Choice of a crystal with a prescribed effective hole mass from crystals that contain boron

This section looks among 8 crystals that contain boron for one whose effective hole mass lies within 0.03 mₑ of 2.45 mₑ. Each candidate was calculated in turn with r2SCAN+rVV10 in VASP. For each candidate, the band gap was already available from earlier calculations. These values are as follows.

```
candidate          band gap (eV)
BaSc2B2O7 (R32)             4.46
In5BN6 (R3)                 0.45
B4P3N (Imm2)                0.49
Al2B4As3N3 (Amm2)           0.81
InB2N3 (Fmm2)               2.49
Al3B5P2N6 (P3m1)            0.32
B6AsN5 (R32)                1.89
B2Te3 (R-3c)                0.54
```

For crystals that contain boron, earlier results indicate that the effective hole mass is mostly larger where the band gap is larger. I chose the candidates accordingly.

I began with B2Te3, which gave 0.34 mₑ. With the result too low, a larger band gap was called for, and BaSc2B2O7 (4.46 eV) came next, giving 2.46 mₑ. This crystal is the one that was sought, and the search ended after two runs.